# Selecting from crystals that contain antimony by minimum direct gap

Among 11 crystals that contain antimony, we looked for a minimum direct gap of 0.4 eV, within 0.1 eV. The minimum direct gap was computed with PBE in VASP for one candidate at a time.

The known mean atomic mass of every candidate is listed below.

```
candidate           mean atomic mass (u)
Sb2Te2Se (Cm)                        116
AgSbTe2 (R3m)                        121
CsKAgSbCl6 (F-43m)                    61
Al5Sb2As3 (C2)                        60
YbMg2BiSb (P3m1)                     110
BiSbSe3 (Pmc2_1)                     114
K5AuSb2 (R-3m)                        79
Ba2BiSbO6 (R-3)                       70
B3SbP2 (Cc)                           36
Bi2Sb2Te5Se (Cm)                     138
Al4GaSb2As3 (R3m)                     65
```

We guided the choice by a trend seen in earlier results for crystals that contain antimony. Those with a higher mean atomic mass mostly show a smaller minimum direct gap. The first calculation, for AgSbTe2, gives 0.7 eV. The result exceeds the target. Bi2Sb2Te5Se, with its higher mean atomic mass of 138 u, gives 0.4 eV. It is therefore the crystal we were looking for. The search took two runs.